# Picking a crystal by its volume per atom from crystals that contain tin

The task is to find, among 9 crystals that contain tin, a crystal whose volume per atom is 10.1 Å³ within 0.6 Å³. I run LDA in CP2K for one candidate after another. For each candidate I already have the mean atomic mass, shown in the table below.

| candidate | structure | mean atomic mass (u) |
|---|---|---|
| GaSn11 | Cm | 115 |
| SiGe4Sn3 | Fmm2 | 84 |
| NiCu5Sn2 | Pmm2 | 77 |
| CdSnSeS | R3m | 86 |
| TiSnSeS3 | P3m1 | 57 |
| GeSn2Te4 | C2/m | 117 |
| Si2GeSnPbC3 | Pm | 61 |
| GeSnO4 | I4_1md | 43 |
| GeSn | R-3m | 96 |

Among crystals that contain tin, earlier results show that a higher mean atomic mass mostly comes with a larger volume per atom. So I use the mean atomic mass to decide which candidate to try.

1. For GeSn, the first candidate, I get a volume per atom of 27.2 Å³.
2. I need a lower value, so I go to a crystal with a lower mean atomic mass. For GeSnO4, with 43 u, I get 10.4 Å³.

It matches the target of 10.1 Å³ within the tolerance, so this is the crystal I was looking for.